This search asks which biaxial strain in the (11-20) plane gives GaP (R-3m) a density of 4.20 g/cm³, to within 0.01 g/cm³. Each step is a PBEsol calculation in the unnamed code. Each candidate setting must come from this list: -1, 0, +1 and +2 %.

The search opens at +2 % with a result of 4.02 g/cm³. The value so far is too low. Since stretching a crystal usually lowers its density, the next run moves to 0 %, which gives 4.14 g/cm³.

A linear estimate places the target around -1.0 %. We take the nearest setting, -1 %, and obtain 4.20 g/cm³. The value falls inside the tolerance around the target, which ends the search after three runs.

Every run mentioned so far appears in the table below, listed in the order it took place.

| strain (%) | density (g/cm³) |
|---|---|
| 2 | 4.02 |
| 0 | 4.14 |
| -1 | 4.20 |